This search runs through 14 crystals of space group Pnma to find a volume per atom of 22.96 Å³, allowing 0.50 Å³. Calculations with PBE+U in VASP are done for one crystal at a time. Known values of mean atomic mass for the candidates are listed below.

\begin{tabular}{lr}
\hline
candidate & mean atomic mass (u) \\
\hline
YCrO3 & 38 \\
ErVO3 & 53 \\
LiCrSiO4 & 22 \\
NaMnAsO4 & 31 \\
Gd3GaP3 & 91 \\
Cs2Co2O3 & 62 \\
BaYNiO4 & 50 \\
ZrFeAgO4 & 46 \\
NaMnCuO2 & 35 \\
MnFeAgO4 & 40 \\
ErCoO3 & 55 \\
CsRbMn2O3 & 54 \\
Na2VO3 & 24 \\
GdGaPd2 & 110 \\
\hline
\end{tabular}

Previous results for crystals of space group Pnma relate the two properties. Those with a higher mean atomic mass mostly have a larger volume per atom, and this directs the choice.

The first candidate is BaYNiO4. Its volume per atom comes out as 13.46 Å³.

The value lies below the target. Next comes Gd3GaP3, which has a higher mean atomic mass, namely 91 u, and gives 22.96 Å³.

This is the crystal sought. The search ends after two runs.